**Finding a target maximum zone-centre phonon frequency without LO shift among crystals of space group Pmm2**

Calculations in UPET 0.3.1 with PET-MAD-S 1.6 give the maximum zone-centre phonon frequency without LO shift of one candidate at a time. The search covers 9 crystals of space group Pmm2. The target is 588.5 cm⁻¹, within 20.0 cm⁻¹. We already have the mean atomic mass for all candidates:

\begin{tabular}{lr}
\hline
candidate & mean atomic mass (u) \\
\hline
ZrHfNb2N4 & 63.9 \\
TiWSiGe & 83.1 \\
Zr2SiC & 55.6 \\
Al2In2Bi3P & 117.7 \\
KYPt2Bi2 & 156.0 \\
BaCaCu2Si2 & 60.1 \\
LaPt2GePb & 161.8 \\
Si5Ge8Pb3 & 83.9 \\
KNaAgI3 & 91.8 \\
\hline
\end{tabular}

For crystals of space group Pmm2, earlier results help. When the mean atomic mass is higher, the maximum zone-centre phonon frequency without LO shift is mostly lower. The choice follows this trend. The first candidate is ZrHfNb2N4. Its maximum zone-centre phonon frequency without LO shift comes out at 667.9 cm⁻¹. The value is above the target. Next is Si5Ge8Pb3, with a higher mean atomic mass of 83.9 u. It gives 378.9 cm⁻¹. That is too low. So a crystal with a lower mean atomic mass comes next: TiWSiGe, whose mean atomic mass is 83.1 u. It gives 387.1 cm⁻¹. The search ends here without a match. From the results so far and the rule behind the search, the wanted crystal should have a mean atomic mass between 63.9 u and 83.1 u. None of the untried candidates falls in that range. The closest result came from ZrHfNb2N4, at 667.9 cm⁻¹.